Matching a desired substitution energy within a set of point defects in crystals that contain silicon

We want to find, among 13 point defects in crystals that contain silicon, one whose substitution energy is 1.32 eV to within 0.10 eV. Each candidate is calculated in turn with PET-MAD-S 1.6 in UPET 0.3.1.

Earlier calculations give the change in volume per atom for every candidate, as listed in the following table.

| candidate | crystal structure | defect | change in volume (%) |
|---|---|---|---|
| LaSi2 | I4_1/amd | Sr-doped, cell of 30 atoms | 0.6 |
| SiGe3 | P-4m2 | In-doped, cell of 32 atoms | 1.9 |
| ZnSiBiAs | R3m | S-doped, cell of 28 atoms | −0.1 |
| TaSiC2 | P3m1 | P-doped, cell of 32 atoms | 1.9 |
| ZnSiAs2 | R3m | Sb-doped, cell of 28 atoms | 4.3 |
| ZrTiSi2 | Pmn2_1 | Ga-doped, cell of 32 atoms | 0.6 |
| Ta5Si3 | I4/mcm | Sb-doped, cell of 32 atoms | 2.0 |
| Si3Ge3SnC | Pmm2 | B-doped, cell of 32 atoms | 1.0 |
| W2MoSi6 | C222 | Ta-doped, cell of 36 atoms | 0.5 |
| Si6GeC | Pm | Sb-doped, cell of 32 atoms | 1.5 |
| Be2Si2As3P | Pm | Sb-doped, cell of 32 atoms | 2.3 |
| RhSi | P2_13 | Ga-doped, cell of 32 atoms | 0.8 |
| HfTiSi4 | P2/c | Ta-doped, cell of 24 atoms | 0.1 |

The choice is guided by a trend seen in earlier results for point defects in crystals that contain silicon: a larger change in volume per atom mostly comes with a higher substitution energy.

A first calculation for Ga-doped ZrTiSi2 yields a substitution energy of 0.47 eV. This is too low, so we turn to a crystal with a larger change in volume per atom: Sb-doped Si6GeC, with 1.5 %. It gives 0.80 eV. The value lies below the target, so the next candidate should have a larger change in volume per atom. We choose In-doped SiGe3 (1.9 %) and obtain 0.33 eV. Contrary to the rule of thumb, In-doped SiGe3 takes us further from the target. The change in volume per atom alone does not decide the outcome. Being below the target, this points to a larger change in volume per atom, so we try Sb-doped Be2Si2As3P at 2.3 %. It yields 1.40 eV. It matches the target of 1.32 eV, and the search stops with this crystal.